Goal: find the biaxial strain in the (0001) plane at which the volume per atom of WMoSe4 (P-3m1) equals 20.3 Å³ to within 0.1 Å³. Method: PBE+D3(BJ) calculations in VASP. The available settings are 0, +1.5, +3 and +4.5 %. Values between them cannot be run.

The first run, at +3 %, gives 20.8 Å³. At this point the result is too high. It is known that stretching a crystal usually gives it more volume. Applying this, the next setting is +1.5 %, and the run gives 20.3 Å³. The result meets the target of 20.3 Å³ within the tolerance. The search stops here.